I am searching for the biaxial strain in the (0001) plane that brings the minimum direct gap of HgTe (P3_221) to 0.48 eV, within 0.01 eV. Each run is a PBE+D3 calculation in SIESTA. My runs have to be done at one of 0, +0.75, +1.5 and +2.25 %.

At +2.25 % the result is 0.25 eV. My starting point was already at the end of the range, and the result there was too low. That leaves only one direction to go, so the next run was +1.5 %, which gave 0.33 eV. By a straight line through the last two results, the target lies at about +0.09 %. I ran the nearest setting, 0 %, and got 0.48 eV. That matches 0.48 eV within tolerance. Done.